Tuning the mean nearest-neighbour distance of ZnCd3S4 (Cm) by strain along [001] under uniaxial stress

We look for the strain along [001] under uniaxial stress at which the mean nearest-neighbour distance of ZnCd3S4 (Cm) reaches 2.4200 Å, within 0.0004 Å, using PBEsol in GPAW 26.7.0. We can run at 0, +1, +2 and +3 % only.

The first run, at +3 %, gives 2.4285 Å. The value so far is too high. Since stretching a crystal usually moves its atoms apart, the next run uses +1 %, which gives 2.4229 Å. A straight line through the last two runs reaches the target at about 0.0 %. The nearest available setting is 0 %, which gives 2.4203 Å. That is close enough to the target of 2.4200 Å, and the search stops here.